## Screening crystals that contain phosphorus for a wanted value of longitudinal speed of sound

Question: which of these 9 crystals that contain phosphorus reaches a longitudinal speed of sound of 6.31 km/s, within 0.10 km/s? I answer it by calculating candidates one by one with r2SCAN+rVV10 in the unnamed plane-wave code.

I use the known mean atomic mass of the candidates, given in the following table.

```
candidate    structure  mean atomic mass (u)
Ba3BPO3       P6_3/mmc                  62.7
Li2MnCoP2        P-4m2                  31.6
In4As3P           Amm2                  89.4
Ca4P2O          I4/mmm                  34.0
In3As2P           P3m1                  87.5
BP         zinc blende                  20.9
MgSiP2           I-42d                  28.6
Pb3BPO3       P6_3/mmc                  88.9
MgSiAsP     I2_12_12_1                  39.6
```

Among crystals that contain phosphorus, a higher mean atomic mass has mostly gone with a lower longitudinal speed of sound in earlier results, and this guides my choice. I begin with BP and get a longitudinal speed of sound of 11.63 km/s. To bring the value down I need a higher mean atomic mass, so I calculate In3As2P (87.5 u) and find 4.42 km/s. The straight line through the last two results crosses the target at a mean atomic mass of about 70.0 u. I therefore calculate Ba3BPO3 (62.7 u), which gives 4.42 km/s. The result is below the target. Next I try MgSiAsP, whose mean atomic mass is lower (39.6 u), and obtain 6.29 km/s. This crystal meets the requirement, and the search ends.